Search over biaxial strain in the (001) plane for a chosen density of SrCaTi2O6 (I-42m)

The density of SrCaTi2O6 (I-42m) depends on the biaxial strain in the (001) plane. The aim is a value of 4.56 g/cm³, within 0.01 g/cm³. The runs use MACE-MPA-0 in MACE. Calculations are available only at -1.6, -0.8, 0, +0.8 and +1.6 %.

At 0 %, the first run gives 4.46 g/cm³. A result that is too low calls for a change of setting. The change is chosen because stretching a crystal usually lowers its density. -0.8 % is taken next. It yields 4.51 g/cm³. By a straight line through the last two results, the target lies at about -1.60 %. Of the available settings, -1.6 % is nearest. It yields 4.55 g/cm³. The result matches the target of 4.56 g/cm³ within the tolerance. No further run is needed.